# GaAlN2 (P4/mmm): finding the biaxial strain in the (001) plane for a given strain normal to the plane

Task: determine the biaxial strain in the (001) plane for which the strain normal to the plane of GaAlN2 (P4/mmm) equals -1.339 % to within 0.100 %, using SCAN calculations in GPAW 26.7.0. The runs are restricted to -1.6, -0.8, +0.8 and +1.6 %, and no other settings are available.

Run 1 at -0.8 %: 0.701 %.

At present the value is too high. It is known that a crystal that is stretched in a plane usually gets thinner across it, so the search moves to +1.6 %. This gives -1.271 %.

The target of -1.339 % is met at +1.6 % (-1.271 %), after two runs.